Among 11 crystals that contain phosphorus, we look for one whose density is 4.225 g/cm³, to within 0.090 g/cm³. Each candidate is calculated in turn with HISS, using the unnamed code. Before any calculation, we have the mean atomic mass of each candidate, as listed below.

| candidate | structure | mean atomic mass (u) |
|---|---|---|
| Al3BAs2P2 | Fmm2 | 37.9 |
| ZnPbP2 | I-42d | 83.6 |
| Al2Ga4P3N3 | P3m1 | 39.0 |
| Ga4Sb3P | P-43m | 84.4 |
| Sr2NiCuP2 | P-6m2 | 59.9 |
| SiPbP2 | I-42d | 74.3 |
| B2AsP | Cm | 31.9 |
| Al2AsP | P-4m2 | 40.0 |
| CaCuP | P6_3/mmc | 44.9 |
| Al2Ga4As3P3 | P3m1 | 54.2 |
| Cu3P | ReO3 type | 55.4 |

Within crystals that contain phosphorus, earlier results show a higher mean atomic mass mostly paired with a higher density, and this is what guides the choice here.

1. The first candidate is CaCuP, whose density comes out as 4.027 g/cm³.
2. This is too low, so the next candidate should have a higher mean atomic mass: Al2Ga4As3P3, with a mean atomic mass of 54.2 u. It gives 4.231 g/cm³.

This crystal satisfies the search, which ends here after two runs.